The band gap of 12 crystals that contain hydrogen is to be calculated with PBE+D4 in VASP 6.6.1, one candidate at a time, until one meets 3.4 eV within 0.1 eV. All structures had previously been relaxed with PBEsol, a different method from the one used for the properties.

The following table collects the mean atomic mass, which is known in advance for all candidates.

| candidate | mean atomic mass (u) |
|---|---|
| Li2HIO (Pnma) | 31.6 |
| Cu2HIO (Pnma) | 54.2 |
| Cu6HS2Cl (C2) | 48.2 |
| K6HS2Cl (C2) | 33.5 |
| Na2HIO (Pnma) | 38.0 |
| Cs2LiGaH4F2 (C2/m) | 38.5 |
| Na6HS2Cl (C2) | 23.9 |
| Li6HS2Cl (C2) | 14.2 |
| BaInCuH6 (F-43m) | 35.7 |
| Ag6HS2Cl (C2) | 74.8 |
| BaHCl (P4/nmm) | 57.9 |
| NaLi2H3 (P-3m1) | 6.6 |

Earlier results for crystals that contain hydrogen show that those with a higher mean atomic mass mostly have a smaller band gap, and this guided the choice of candidates.

1. Starting with K6HS2Cl, the calculated band gap is 2.3 eV.
2. Since the result lies below the target, we turn to a crystal with a lower mean atomic mass, namely Na6HS2Cl (23.9 u), which yields 2.7 eV.
3. Following a linear estimate of about 7.1 u for the mean atomic mass, we choose NaLi2H3, the closest remaining candidate at 6.6 u, and obtain 3.9 eV.
4. A straight line through the last two results puts the target at a mean atomic mass of about 13.8 u. Of the remaining candidates, Li6HS2Cl comes closest (14.2 u), and it gives 3.3 eV.

This crystal therefore meets the target of 3.4 eV, which completes the search after four runs.